### How to find the pressure that gives Co4Si3Ge (P2_1) a wanted lattice parameter c

Our question is simple to state: what pressure brings the lattice parameter c of Co4Si3Ge (P2_1) to 6.3820 Å, to within 0.0050 Å? Calculations with GFN1-xTB in tblite will tell us. Runs are available at 0, 2.5, 5, 7.5 and 10 GPa and at no other settings.

The first run, at 5 GPa, gives 6.3650 Å. The result is too low, and pressure usually shortens the lattice parameters. Following that, we choose 2.5 GPa for the next run and obtain 6.3914 Å. The search ends without a match. The settings 2.5 GPa and 5 GPa sit next to each other, and the target of 6.3820 Å falls between their results, yet both miss the tolerance. Of the two, 2.5 GPa comes closest with 6.3914 Å. If we draw a straight line between the two results, it meets the target at roughly 3.4 GPa.